This search targets a maximum zone-centre phonon frequency without LO shift of 683.13 cm⁻¹ (within 20.00 cm⁻¹) among 13 crystals of space group I-42d. I calculate candidates one by one with PBEsol in VASP. Below, the candidates are listed with their mean atomic mass, which is already known.

| candidate | mean atomic mass (u) |
|---|---|
| TlAgSe2 | 117.5 |
| GaCuSe2 | 72.8 |
| YGaN2 | 46.7 |
| Mg2TeS | 52.1 |
| ZnSnSb2 | 106.9 |
| LiBO2 | 12.4 |
| ZnGeN2 | 41.5 |
| ZnSnP2 | 61.5 |
| Hg2TeSe | 151.9 |
| LiBS2 | 20.5 |
| CdGeAs2 | 83.7 |
| InAlN2 | 42.5 |
| Mg2TeSe | 63.8 |

Earlier results for crystals of space group I-42d show that those with a higher mean atomic mass mostly have a lower maximum zone-centre phonon frequency without LO shift. I use this trend to guide the choice of the next candidate.

I begin with Mg2TeSe and find a maximum zone-centre phonon frequency without LO shift of 300.71 cm⁻¹. With the result below the target, I move to LiBO2, whose mean atomic mass of 12.4 u is lower. The calculation gives 955.97 cm⁻¹. A linear estimate from the last two points gives a mean atomic mass of about 33.8 u. I therefore calculate ZnGeN2, with 41.5 u the closest remaining, and get 743.47 cm⁻¹. Following a straight line through the last two results, the target should lie near a mean atomic mass of 49.8 u. The closest remaining candidate, Mg2TeS at 52.1 u, gives 331.47 cm⁻¹. From a linear estimate based on the last two results, I expect the target near a mean atomic mass of 43.1 u. The nearest remaining candidate is InAlN2, at 42.5 u, which yields 695.73 cm⁻¹. The value agrees with 683.13 cm⁻¹ within the tolerance, so this crystal is the answer to the search.